### Finding the pressure that gives GeSnO4 (P321) the wanted minimum direct gap

We seek the pressure at which GeSnO4 (P321) attains a minimum direct gap of 4.659 eV to within 0.005 eV, determining it through PBE0@PBE calculations in GPAW 26.7.0. The crystal structures used here had previously been relaxed with r2SCAN. In practice this question can only be addressed at 0, 0.5, 1 and 2 GPa, since these are the only settings at which runs are possible.

A calculation at 0.5 GPa provides the starting value of 4.738 eV. The result exceeds the target, but one run alone does not reveal which way to move, so a further calculation at 1 GPa follows and gives 4.709 eV. On a linear estimate the target lies at about 1.86 GPa, and at 2 GPa, the nearest setting available, one obtains 4.662 eV. The result is therefore close enough to the target, and the search concluded after three runs.

Taken together, these calculations are summarized below in the order in which they were made.

```
pressure (GPa),minimum direct gap (eV)
0.5,4.738
1,4.709
2,4.662
```